At what pressure does PtRu (WC type) have a density of 17.221 g/cm³, within 0.020 g/cm³? PET-MAD-S 1.6 runs in UPET are used to find out. Runs are possible only at 0, 2, 4, 6 and 8 GPa.

At 0 GPa, the first result is 17.109 g/cm³. The value so far is too low. Since pressure raises the density, the next setting is 4 GPa. It gives 17.348 g/cm³.

Drawing a straight line through the last two results puts the target at about 1.9 GPa. The run at 2 GPa, the nearest setting, gives 17.230 g/cm³. Here the search ends, since the result is within the tolerance.